The question is at which strain along [110] under uniaxial stress the uniaxial stress of Ge (diamond) reaches -1.2 GPa, within 0.1 GPa. I answered it with PBEsol calculations in VASP. Only -1, -0.5, +0.5 and +1 % are available as settings for the runs, so intermediate values can't be checked directly.

At -0.5 %, the first calculation comes out at -0.6 GPa. As the value is too high and more stretching needs more tensile stress, the search shifts to -1 %. That run gave -1.2 GPa. That's within the tolerance, so the search is done.